## Locating a specified elastic constant C13 among crystals that contain copper

Target: an elastic constant C13 of 67.5 GPa, within 1.0 GPa, among 9 crystals that contain copper. Each candidate is calculated with PET-MAD-S 1.6 in UPET, one after the other. The table below collects the formation energy of all candidates, as obtained in earlier calculations.

```
candidate,structure,formation energy (eV/atom)
Al12CuAgIr2,P3m1,-0.3152
CuAu2Sn3,P6_3/mmc,-0.0872
TiCu,WC type,0.1276
Ta4Cu3,P6/mmm,0.0202
Al4CuIr,I422,-0.4641
Cu3AgGe4P4S4,R3m,-0.2555
Al2CuRh,P3m1,-0.2298
GaCuS2,I-42d,-0.7401
Al5Cu,I4/mcm,-0.0353
```

Among crystals that contain copper, a higher formation energy mostly goes with a higher elastic constant C13, according to earlier results. This guides the choice of candidates.

The first candidate is Cu3AgGe4P4S4, with an elastic constant C13 of 49.0 GPa. With the value too low, Ta4Cu3 follows, with a higher formation energy of 0.0202 eV/atom. It yields 84.0 GPa. A straight line through the last two results puts the target at a formation energy of about -0.1098 eV/atom. Of the remaining candidates, CuAu2Sn3 comes nearest, at -0.0872 eV/atom, and gives 54.1 GPa. Drawing a straight line through the last two results places the target near a formation energy of -0.0391 eV/atom. Next is Al5Cu (-0.0353 eV/atom), which gives 67.7 GPa. That is within the tolerance, which ends the search with this crystal.